## Locating the pressure at which ZnS (zinc blende) reaches a target band gap

The target is a band gap of 3.428 eV for ZnS (zinc blende), with a tolerance of 0.020 eV. We vary the pressure and calculate each setting with HSE06@PBE in GPAW 26.7.0. We took the structures as relaxed with PBE and did not relax them again. The choice is limited to 0, 2, 4 and 6 GPa. Runs at other settings are not possible.

The search begins at 0 GPa, with a result of 3.153 eV. Because the first run already sat at the end of the range and came out too low, every remaining setting lies on one side of it. We therefore continued with 2 GPa and obtained 3.292 eV. From the last two runs, a linear estimate gives about 4.0 GPa. At 4 GPa, the nearest available setting, the result is 3.418 eV. This meets the target of 3.428 eV within the tolerance, so no further runs are needed.